BaCaTi2O6 (P4/mmm): the shear strain between [110] and [001] needed for a target mean nearest-neighbour distance

This search finds the shear strain between [110] and [001] that gives BaCaTi2O6 (P4/mmm) a mean nearest-neighbour distance of 2.0707 Å, within 0.0010 Å. Each run is an r2SCAN+D3(BJ)-ATM calculation in the unnamed code. No setting other than 0, +1.8, +3.6 and +5.4 % can be run.

At 0 %, the first run yields 2.0987 Å. Starting from an end of the range gave a value that was too high. All remaining settings lie on one side, and +1.8 % is next. The result is 2.0843 Å.

A straight line through the two latest results meets the target near +3.5 %, so the next run uses +3.6 % and gives 2.0758 Å. By a linear estimate the target lies at about +4.7 %. The run at +5.4 %, the nearest setting, gives 2.0703 Å. The value falls within the tolerance, and no further runs are needed.